Problem: at which biaxial strain in the (0001) plane does the Fermi velocity of CoNiO2 (R-3m) reach 4.065 ×10⁵ m/s, within 0.006 ×10⁵ m/s? We answer this with calculations using r2SCAN in the unnamed plane-wave code. Only the settings 0, +1.2, +2.4 and +3.6 % are available for the calculations.

At 0 %, the calculation gives 4.104 ×10⁵ m/s. The first setting lies at the end of the range. Its value is too high. So the search continues on the one side that is left, with +1.2 %. This gives 4.080 ×10⁵ m/s. The linear estimate is +1.9 %. Of the available settings, +2.4 % is nearest. It yields 4.052 ×10⁵ m/s. Look at the neighbouring settings +1.2 % and +2.4 %. Their results bracket 4.065 ×10⁵ m/s. Both miss the tolerance. The best available choice is +2.4 %, at 4.052 ×10⁵ m/s. Interpolating linearly gives an estimate of about +1.8 %.